## Determination of the thickness of a film with (110) faces at which AlSb (zinc blende) attains a prescribed mean nearest-neighbour distance

For AlSb (zinc blende), the thickness of a film with (110) faces is sought at which the mean nearest-neighbour distance equals 2.649 Å within a tolerance of 0.001 Å. The calculations are done with PET-MAD-S 1.6+D3(BJ) in UPET 0.3.1. The settings for which runs can be made are limited to 6.6, 11, 15.4 and 19.8 Å. Values between or beyond these cannot be calculated.

The first run, at 15.4 Å, gives 2.652 Å.

The value is too high, but the direction in which to move is not yet known. A second run is therefore made at 11 Å, giving 2.649 Å. This lies within the tolerance of the target value, and no further runs are needed.